This search asks which of 9 crystals that contain silver reaches an elastic constant C13 of 169.09 GPa, within 3.00 GPa. The elastic constant C13 is computed for a single candidate at each step, with PET-OMAD-S in UPET 0.3.1. From earlier calculations we already know the formation energy of each candidate:

| candidate | structure | formation energy (eV/atom) |
|---|---|---|
| NaSc2AgTe4 | P4/mmm | -0.84 |
| InAg2Au | P-3m1 | 0.02 |
| AlCu2Ag2 | I4mm | -0.05 |
| InAg2Au | P3m1 | 0.01 |
| Mg3Ag2P2S | P4/mmm | -0.52 |
| AgPtBi2 | P-3m1 | -0.14 |
| MgAg2SnS4 | I-42m | -0.54 |
| Zn2AlAg2As | P4mm | 0.09 |
| AgRu3 | P4/mmm | 0.37 |

Earlier results give us a hint for crystals that contain silver. Those whose formation energy is higher mostly have an elastic constant C13 that is higher, so we pick candidates with that in mind.

The search begins with AlCu2Ag2, which gives 117.00 GPa. We need to go up, so we try a higher formation energy: AgRu3 at 0.37 eV/atom, which gives 168.48 GPa. That matches the target of 169.09 GPa, so this is the crystal we were looking for, found after two runs.